The aim is to locate the pressure for which CsPt2Se3 (R-3m) has a mean nearest-neighbour distance of 2.6056 Å, accurate to 0.0040 Å, and CP2K calculations at the PBE level serve this purpose. It should be kept in mind that the available settings are limited to 0, 2, 4 and 6 GPa.

Starting at 4 GPa, one obtains 2.6269 Å.

The result so far was too high, and since pressure usually brings the atoms closer together, the next run used 6 GPa, which gave 2.6072 Å. This value is within the tolerance of the target, so no further runs were needed, and the search was complete after two runs.